Setting the transverse speed of sound of TaNbP2 (C2) by adjusting the share of P replaced by N

We want the share of P replaced by N at which TaNbP2 (C2) has a transverse speed of sound of 4.043 km/s, give or take 0.030 km/s, and find it with PET-OMAD-S in UPET 0.3.1. Any answer must be taken from the settings that can actually be run, which are 33.3, 66.7, 83.3 and 100 %.

Starting at 83.3 %, the result is 3.931 km/s. The value is too low, but one run alone does not tell us which way to move. A second run at 33.3 % gives 3.396 km/s. A straight line through the last two runs reaches the target at about 94 %. The nearest available setting is 100 %, which gives 4.044 km/s. The result lies within the tolerance, which ends the search after three runs.